# Searching crystals of space group Imma that contain sulfur for a wanted density

Goal: a density of 4.04 g/cm³, within 0.20 g/cm³, among 15 crystals of space group Imma that contain sulfur. Method: PET-MAD-S 1.6 in UPET, applied to one candidate after another. Each candidate's mean atomic mass is known in advance, as follows:

| candidate | mean atomic mass (u) |
|---|---|
| TiSnS4 | 49.1 |
| Pb2SeS | 131.4 |
| HfSnTe2S2 | 102.8 |
| SnSeS | 76.6 |
| Pb2TeS | 143.5 |
| PtSnS4 | 73.7 |
| TiWS4 | 60.0 |
| MoSnS4 | 57.1 |
| ZrSnS4 | 56.4 |
| PdPbS2 | 94.4 |
| HfSnS4 | 70.9 |
| PtMoS4 | 69.9 |
| ZrPtS4 | 69.1 |
| Pb4Se3S | 137.2 |
| ZrHfS4 | 66.3 |

Among crystals of space group Imma that contain sulfur, a higher mean atomic mass mostly goes with a higher density. Earlier results show this. It guides which candidate to try next.

First candidate: TiSnS4, with a density of 3.74 g/cm³. Too low. The next choice is ZrSnS4, whose mean atomic mass is higher, at 56.4 u. Its result is 3.91 g/cm³. That crystal meets the target of 4.04 g/cm³. The search ends after two runs.